I want to find which of 14 crystals of four elements has an elastic constant C33 of 60.2 GPa, within 10.0 GPa. I calculate the elastic constant C33 one candidate at a time with PBE in VASP.

Earlier calculations give the following mean nearest-neighbour distance for the candidates:

| candidate | structure | mean nearest-neighbour distance (Å) |
|---|---|---|
| Mg2CdBiCl3 | P4/mmm | 2.8063 |
| Al4Sb2AsP | R3m | 2.5159 |
| NaCaLaI6 | P312 | 3.1894 |
| CsLiBrCl | P4/nmm | 2.7227 |
| ScAl2InN4 | P3m1 | 1.9734 |
| Be2Cd2Te3Se | R3m | 2.4808 |
| Ba2InAgO4 | P4/mmm | 2.2590 |
| Ti2AlNi2P | R3m | 2.3919 |
| TaNbAsP | P3m1 | 2.5648 |
| GaBPN | P3m1 | 1.7863 |
| RbPb2PBr2 | P-6m2 | 3.1902 |
| GaIn2Sb2As | P3m1 | 2.6960 |
| Al4SbAsP2 | R3m | 2.4388 |
| ZnBeCdS3 | P3m1 | 2.2634 |

Among crystals of four elements, a larger mean nearest-neighbour distance has mostly gone with a lower elastic constant C33 in earlier results, so I let that guide which candidate to try.

For Be2Cd2Te3Se, the first candidate, I get 99.5 GPa.

To bring the value down I go to a larger mean nearest-neighbour distance: TaNbAsP at 2.5648 Å gives 373.2 GPa.

Against the rule of thumb, TaNbAsP takes the value further from the target. So the mean nearest-neighbour distance is not the only factor, and the search continues. To bring the value down I go to a larger mean nearest-neighbour distance: RbPb2PBr2 at 3.1902 Å gives 57.1 GPa.

I stopped here, since this crystal fits the target of 60.2 GPa.